## Finding the biaxial strain in the (001) plane that gives Rb2MgZnF6 (P4/mmm) the wanted density

I want to know at which biaxial strain in the (001) plane the density of Rb2MgZnF6 (P4/mmm) comes to 4.58 g/cm³, within 0.01 g/cm³. To find out, I run PBEsol calculations in Quantum ESPRESSO 7.5. The settings at which I am able to carry out runs are -0.75, 0, +0.75 and +1.5 %.

A run at +0.75 % comes first, and it yields 4.53 g/cm³. My result is too low at this point. Since stretching a crystal usually lowers its density, the next setting should be 0 %. It gives 4.57 g/cm³. The result is close enough to the target, so I end the search after two runs.